# Finding the biaxial strain in the (001) plane that gives SiO2 (rutile) a prescribed density

Calculations with LDA in SIESTA are used to determine the biaxial strain in the (001) plane at which the density of SiO2 (rutile) equals 4.23 g/cm³, within 0.01 g/cm³. The settings at which a calculation may be performed are restricted to 0, +0.8, +1.6 and +2.4 %.

At 0 %, the calculation yields 4.33 g/cm³. The next setting is fixed by the observation that stretching a crystal usually lowers its density. As the present value is too high, the run is made at +0.8 %. It gives 4.27 g/cm³. If the last two points are joined by a straight line, the target is met at roughly +1.33 %. At +1.6 %, the nearest setting that can be used, the result is 4.22 g/cm³. This value is accepted, as it lies within the tolerance of the target.